Calculations with PET-OMat-S in UPET are used to determine the biaxial strain in the (010) plane at which the mean nearest-neighbour distance of WMo2Si6 (C222) comes to 2.611 Å, within a tolerance of 0.002 Å. The calculations, however, can only be carried out at 0, +1, +2 and +3 %, and at no other settings.

A first calculation at 0 % returns 2.564 Å.

The result up to this point is too low. It is known that stretching a crystal usually moves its atoms apart, so the setting has to be shifted accordingly, and with +2 % the calculation gives 2.600 Å.

The linear estimate based on the two most recent runs is about +2.6 %. Since +3 % is the nearest setting available, we calculate there and find 2.611 Å.

This lies within the tolerance of the target, so the search ends here.